The target was a lattice parameter a of 10.410 Å for Ag2AuBi2 (Cmce), with a tolerance of 0.006 Å, and the setting to find was the pressure. All runs used PET-OMAD-S in UPET 0.3.1. The set of settings open to calculation was 0, 0.5, 1 and 2 GPa, and nothing else.

At 0 GPa, the first result was 10.538 Å. With the result too high, I used the fact that pressure usually shortens the lattice parameters to pick the side of the next step. 1 GPa gave 10.471 Å. A linear estimate from the previous two points gave about 1.91 GPa. I ran the nearest available setting, 2 GPa, which gave 10.410 Å. Since that was close enough to 10.410 Å, no further runs were needed.